## Selecting a crystal by minimum direct gap from sheets that contain selenium

The question here is which of 12 sheets that contain selenium has a minimum direct gap of 0.618 eV, within 0.050 eV. I calculated the minimum direct gap for one candidate at a time with r2SCAN+D3(BJ) in VASP 6.6.1.

The mean nearest-neighbour distance of each candidate is known from earlier calculations and is listed in the following table.

```json
[
  {"candidate": "HfSn2Se5S", "form": "2 layers", "mean nearest-neighbour distance (Å)": 2.650},
  {"candidate": "Bi2TeSe2", "form": "2 layers", "mean nearest-neighbour distance (Å)": 2.940},
  {"candidate": "TiPt2Se4S2", "form": "single layer", "mean nearest-neighbour distance (Å)": 2.437},
  {"candidate": "ZrHf2Se2S4", "form": "single layer", "mean nearest-neighbour distance (Å)": 2.567},
  {"candidate": "W3Se2S4", "form": "single layer", "mean nearest-neighbour distance (Å)": 2.432},
  {"candidate": "AlSe", "form": "3 layers", "mean nearest-neighbour distance (Å)": 2.448},
  {"candidate": "BiSb5Te7Se2", "form": "2 layers", "mean nearest-neighbour distance (Å)": 2.958},
  {"candidate": "BiSbTeSe2", "form": "parallel, Se over Bi", "mean nearest-neighbour distance (Å)": 2.896},
  {"candidate": "BiSbSe3", "form": "parallel, Se over a deeper Se", "mean nearest-neighbour distance (Å)": 2.855},
  {"candidate": "ZrSnSe2S2", "form": "single layer", "mean nearest-neighbour distance (Å)": 2.599},
  {"candidate": "Zr3Se2S4", "form": "2 layers", "mean nearest-neighbour distance (Å)": 2.589},
  {"candidate": "HfSe2", "form": "3 layers", "mean nearest-neighbour distance (Å)": 2.663}
]
```

Earlier results show a tendency among sheets that contain selenium: a larger mean nearest-neighbour distance mostly goes with a smaller minimum direct gap. This served as a guide for the choice. A first calculation for Bi2TeSe2 gave 1.098 eV. As the result was above the target, the next candidate needed a larger mean nearest-neighbour distance. BiSb5Te7Se2, with 2.958 Å, gave 0.588 eV. Its value matches the target of 0.618 eV within the tolerance, so this is the crystal I was looking for.